We want to find the biaxial strain in the (001) plane at which ZnSnAs2 (I-42d) has a strain normal to the plane of 0.451 %, within 0.100 %. The runs are done with PBEsol, using the unnamed plane-wave code. The calculations are limited to a fixed set of settings, namely -1, -0.5, +0.5 and +1 %, and no values in between are available.

A first run at +0.5 % yields -0.538 %. The value so far is too low. Since a crystal that is stretched in a plane usually gets thinner across it, the next setting should lie on the side this indicates, and so we take -1 %, which gives 1.017 %. From a linear estimate based on the last two runs, the target should lie near -0.45 %. The run at -0.5 %, as close as the settings allow, gives 0.514 %. This is within the tolerance, and the search is complete after three runs.